Setting the density of Li2La2Ti3O10 (I4/mmm) by biaxial strain in the (110) plane

Which biaxial strain in the (110) plane gives Li2La2Ti3O10 (I4/mmm) a density of 4.968 g/cm³? A deviation of up to 0.010 g/cm³ is accepted. The density is calculated with PET-OMat-S in UPET. The choice of setting is limited to -2, -1, 0, +1 and +2 %.

We start at 0 % and get 4.926 g/cm³. The result is too low, and stretching a crystal usually lowers its density. So −2 % is the next setting. It yields 5.062 g/cm³. Assuming a straight line through the last two runs, the target falls at about −0.6 %. The nearest setting, −1 %, gives 4.992 g/cm³. Between −1 % and 0 % there is no further setting to try. Their results enclose 4.968 g/cm³ but lie outside the tolerance. −1 % comes closest, with 4.992 g/cm³. Interpolating gives roughly −0.6 %.